Search among 13 crystals that contain oxygen for a transverse speed of sound of 3.925 km/s, within 0.060 km/s. Each transverse speed of sound is calculated separately, with PBEsol in VASP. From earlier calculations, the volume per atom is known for every candidate. It is listed below.

| candidate | volume per atom (Å³) |
|---|---|
| BaSrW2O8 (I-4) | 15.607 |
| KNbO3 (cubic perovskite) | 12.667 |
| KSbO3 (R-3) | 15.471 |
| HfTiO4 (I4_1md) | 11.346 |
| Lu2InSbO6 (R3) | 13.687 |
| MgAl4PbO8 (F-43m) | 10.730 |
| K2SrSb2O7 (I4/mmm) | 14.284 |
| Zn2GeO4 (I-42d) | 12.073 |
| NiAs2O6 (P-31m) | 9.731 |
| ScPb2SbO6 (P4/mmm) | 13.314 |
| YAsO4 (I4_1/amd) | 13.095 |
| RbNaLi2O2 (Pmn2_1) | 15.703 |
| Mg2Zn3CdO6 (P31m) | 12.487 |

For crystals that contain oxygen, a larger volume per atom mostly goes with a lower transverse speed of sound. We use this to pick the next candidate.

1. The first candidate is Mg2Zn3CdO6. Its transverse speed of sound comes out at 2.709 km/s.
2. The result is below the target. So the next pick is NiAs2O6, with a smaller volume per atom of 9.731 Å³. It gives 3.961 km/s.

That is close enough to 3.925 km/s. This crystal is the answer.